To determine at which share of O replaced by S the mean nearest-neighbour distance of CaZnO2 (Pmmn) comes to 2.5521 Å (within 0.0200 Å), we performed a series of PBEsol calculations with Quantum ESPRESSO 7.5. Runs can be carried out only at 0, 25, 50, 75 and 100 %, with no intermediate settings.

We began at 75 %, which yields 2.4038 Å. This falls below the target, so a second run at 100 % was needed to see which way to proceed, and it gives 2.5535 Å. With this result inside the tolerance, the search stops, having taken two runs in total.